The aim is a mean nearest-neighbour distance of 2.782 Å for CuAg2Sn (Pmn2_1), within 0.002 Å. The biaxial strain in the (001) plane required is searched for with PBEsol in VASP. No settings other than -3.6, -2.4, -1.2 and 0 % were considered in the runs.

A first run at 0 % gives 2.808 Å. It is known that stretching a crystal usually moves its atoms apart. As the current value is too high, -1.2 % is run next and gives 2.794 Å.

From the last two runs, a straight line suggests about -2.2 %. The closest setting available is -2.4 %, which yields 2.782 Å. The target of 2.782 Å is met within the tolerance, and the search is stopped.